**Pressure as a route to a target lattice parameter b in TaRuS4 (P2_1/c)**

Calculations with PBE in CP2K 2026.2 are used to find at which pressure the lattice parameter b of TaRuS4 (P2_1/c) comes to 5.698 Å, within 0.010 Å. Runs could be performed at 0, 5, 10 and 15 GPa and at no other settings.

The first run, at 0 GPa, gives 5.842 Å. The value so far was too high. Since pressure usually shortens the lattice parameters, the next run moved to 5 GPa, which gave 5.766 Å. By a linear estimate from the last two runs, the target lies at about 9.5 GPa. At 10 GPa, the nearest setting available, the value is 5.701 Å. Since this is within the tolerance of the target value, the search was complete after three runs.